Which of 13 films with (010) faces that contain tellurium has an ionisation energy of 5.3 eV, within 0.1 eV? We calculate the ionisation energy for one candidate at a time. Each run uses PBE in SIESTA.

The band gap of each candidate was calculated earlier. The next table gives these values.

| candidate | crystal structure | film | band gap (eV) |
|---|---|---|---|
| Na2Au2TeSe(010) | Amm2 | 9.3 Å | 2.107 |
| Bi2Sb2Te3Se3(010) | Cm | 8.4 Å | 0.985 |
| Pt3Te4Se2(010) | Cm | 4.0 Å | 0.777 |
| BiSb3Te4Se2(010) | Cm | 6.3 Å | 0.173 |
| Ge2BiSbTe5(010) | Cm | 6.2 Å | 0.838 |
| Ge2TeS(010) | Cm | 4.0 Å | 1.041 |
| InCuTe2(010) | C2/m | 4.1 Å | 1.682 |
| Sb2Te2Se(010) | Pm | 10.5 Å | 0.302 |
| TlAgTe(010) | Pnma | 7.4 Å | 1.000 |
| Pb3TeSeS(010) | Imm2 | 12.6 Å | 1.175 |
| Mg2Cd3Te4Se(010) | Cm | 9.2 Å | 1.960 |
| Ag2Te(010) | P2_1/c | 9.1 Å | 0.666 |
| MgZnCd2Te4(010) | Cm | 6.9 Å | 1.886 |

Earlier results for films with (010) faces that contain tellurium show a trend. Those with a larger band gap mostly have a higher ionisation energy. We use this to choose the next candidate.

We begin with Bi2Sb2Te3Se3(010), which gives 5.0 eV. This is too low. So we pick a crystal with a larger band gap: InCuTe2(010), with 1.682 eV. It gives 5.2 eV. The tolerance is met. We have found the crystal we were looking for.